The task was to find which of 13 crystals of space group Pm had a minimum optical phonon frequency of 55.7 cm⁻¹, within 3.0 cm⁻¹. The minimum optical phonon frequency was calculated with PET-OMat-S in UPET 0.3.1 for one candidate at a time. Before the search, the bulk modulus of each candidate was collected from earlier calculations:

```
candidate    bulk modulus (GPa)
Pt3IrGe4                    145
Ge5SnN8                     144
Ta3Nb2VN6                   329
FeMoPbP                      90
CoPd3Si2Ge2                 141
GaB3Sb2AsP                   92
GaIn7Sb2As6                  45
ZrIrMo2Si4                  184
NiPd2RuSi4                  164
Co2PtRuSi4                  188
TaCo3Ni3Mo                  229
GaIn5P6                      61
Ni4Pt3RuSi8                 171
```

Earlier results for crystals of space group Pm showed that those with a higher bulk modulus mostly had a higher minimum optical phonon frequency, and this was used to guide the choice of candidates. The search began with TaCo3Ni3Mo. Its minimum optical phonon frequency came out as 108.0 cm⁻¹. The value was too high. The next candidate therefore had a lower bulk modulus: GaB3Sb2AsP, with 92 GPa, which gave 55.5 cm⁻¹. The result was within the tolerance, so this crystal was the one looked for.